Tuning the volume per atom of BaSrTi2O6 (Fm-3m) by biaxial strain in the (001) plane

The question is at which biaxial strain in the (001) plane the volume per atom of BaSrTi2O6 (Fm-3m) reaches 12.96 Å³, within 0.04 Å³. Calculations with PBE in VASP answer it. Runs are available only at the following settings: 0, +1.5, +3 and +4.5 %.

Run one is at 0 %. It gives 12.70 Å³.
It is known that stretching a crystal usually gives it more volume. The value reached so far is too low. The next run therefore uses +1.5 %. Its result is 12.95 Å³.
The result matches the target of 12.96 Å³ within the tolerance. The search stops after two runs.